Which of 11 crystals of space group P-6m2 that contain hafnium has a density of states near the Fermi level of 0.981 states/eV per atom, within 0.040 states/eV per atom? The density of states near the Fermi level is calculated with PBEsol in Quantum ESPRESSO for one candidate at a time.

The table below lists the volume per atom of each candidate, taken from calculations made earlier.

```
candidate  volume per atom (Å³)
ZrHf2NbN4                 11.22
Hf2TaN3                   11.29
Hf2NbMoN4                 10.72
Hf2Mo2CN3                 10.87
HfNb3                     18.74
HfTi3                     18.04
Hf3MoN4                   10.96
HfAlWC                    14.45
ZrHfWC                    16.01
Zr2HfNbN4                 11.31
Sc3Hf                     22.96
```

Since earlier results for crystals of space group P-6m2 that contain hafnium mostly pair a larger volume per atom with a higher density of states near the Fermi level, the candidates are chosen accordingly.

The search starts with Hf2TaN3, which gives 0.569 states/eV per atom.

Too low a result calls for a larger volume per atom. The choice falls on ZrHfWC, whose volume per atom is 16.01 Å³, and it gives 0.885 states/eV per atom.

The last two results, joined by a straight line, point to a volume per atom of about 17.44 Å³. The next candidate is HfTi3, whose volume per atom of 18.04 Å³ comes closest, and it gives 1.034 states/eV per atom.

Across three runs, the search narrowed the volume per atom of the wanted crystal to the interval from 16.01 Å³ to 18.04 Å³, as the results and the guiding rule require. The candidate list holds no untried crystal in that interval, and the search ends without a result. The closest value obtained was that of HfTi3, 1.034 states/eV per atom.